## Finding the strain along [110] under uniaxial stress at which AgSbSe2 (P4/mmm) reaches a target mean nearest-neighbour distance

For AgSbSe2 (P4/mmm), the aim is to find the strain along [110] under uniaxial stress at which the mean nearest-neighbour distance comes to 2.8084 Å, within 0.0006 Å, using r2SCAN calculations in GPAW. Only the settings -0.75, 0, +0.75 and +1.5 % were available for the runs.

A first run is made at −0.75 % and gives 2.8173 Å.

A value that is too high at an end of the range leaves just one direction to go. So the search moves to 0 %. This run gives 2.8124 Å.

From a straight line through the last two points, about +0.61 % should reach the target. Running at the nearest setting, +0.75 %, gives 2.8082 Å.

With this value inside the tolerance, the search is complete after three runs.